## Search among crystals that contain tellurium for a given effective electron mass

Target: an effective electron mass of 0.458 mₑ, within 0.010 mₑ, among 11 crystals that contain tellurium. Each candidate is calculated in turn with r2SCAN+D4 in the unnamed plane-wave code. Earlier calculations provide the band gaps below for the candidates.

```
candidate    structure  band gap (eV)
AlAgSiTe4          I-4          1.439
In2TeSe            R3m          0.605
Ga4TeSe2S         P3m1          1.104
Ga2TeSe          P-6m2          0.667
LaBiTeO2          I4mm          1.214
MgZnAlCuTe4        I-4          1.917
TeH8C13           P2/c          2.284
In6TeSe2S3          Cm          0.961
Bi3SbTe3Se3        R3m          0.549
Cs6TeSF2         Fm-3m          2.640
AlGaTe5            I-4          1.485
```

For crystals that contain tellurium, earlier results show band gaps and effective electron masses rising together in most cases, and the choice of candidates follows this. The first candidate is Ga4TeSe2S, with an effective electron mass of 0.172 mₑ. The value is below the target. A candidate with a larger band gap, LaBiTeO2 at 1.214 eV, gives 0.208 mₑ. Too low, so we move to a larger band gap: AlAgSiTe4, with 1.439 eV, gives 0.464 mₑ. With the target of 0.458 mₑ met within tolerance, this crystal ends the search. In total, three runs were made.